Matching a required maximum gap near the Fermi level within point defects in crystals that contain germanium

The task is to identify which of 14 point defects in crystals that contain germanium reaches a maximum gap near the Fermi level of 1.34 eV within 0.07 eV. Calculations with r2SCAN in VASP 6.6.1 treat one candidate at a time.

The distance to the site's neighbours of the candidates, as obtained in earlier calculations, is summarised in the following table.

| candidate | crystal structure | defect | mean distance to neighbours (Å) |
|---|---|---|---|
| Zn2SiGeP4 | I-4 | Sn-doped, cell of 32 atoms | 2.4744 |
| CdCu2GeSe4 | I-42m | 25% As | 2.4257 |
| ZnCu2GeS4 | Pmn2_1 | In-doped, cell of 32 atoms | 2.4495 |
| Si2Ge3SnN8 | Pm | Al-doped, cell of 28 atoms | 1.8221 |
| Si9Ge | R3m | P-doped, cell of 30 atoms | 2.3706 |
| GeC | P3m1 | 5% Sb | 2.0965 |
| ZnGeN2 | R-3m | Mg-doped, cell of 28 atoms | 2.2130 |
| Ge4Te3Se | Cm | As-doped, cell of 24 atoms | 2.8337 |
| SiGe4SnN8 | C2/m | 6.25% C | 2.0423 |
| GeSnN2 | Ima2 | In-doped, cell of 32 atoms | 2.3076 |
| ZnGeO3 | R-3 | Cu-doped, cell of 40 atoms | 2.0178 |
| BaScGeH | P-6m2 | Sr-doped, cell of 32 atoms | 2.6344 |
| Ti3GeO8 | P2/m | 6.25% H | 2.0692 |
| GeSnTeS | R3m | P-doped, cell of 28 atoms | 2.4660 |

Within point defects in crystals that contain germanium, earlier results link a larger distance to the site's neighbours to a smaller value of maximum gap near the Fermi level in most cases. The candidates are chosen accordingly.

1. For SiGe4SnN8 with 6.25% C, the first candidate, the calculation gives 0.76 eV.
2. To raise the value, the next candidate is Al-doped Si2Ge3SnN8, with a smaller distance to the site's neighbours of 1.8221 Å. Its result is 2.56 eV.
3. A linear estimate from the last two results puts the target near a distance to the site's neighbours of 1.9713 Å. The nearest remaining candidate is Cu-doped ZnGeO3 (2.0178 Å), which yields 1.65 eV.

The search ends without a match. According to the results obtained and the rule guiding the search, the wanted crystal should have a distance to the site's neighbours between 2.0178 Å and 2.0423 Å, yet no candidate still untried falls in this range. The nearest value, 1.65 eV, belongs to Cu-doped ZnGeO3.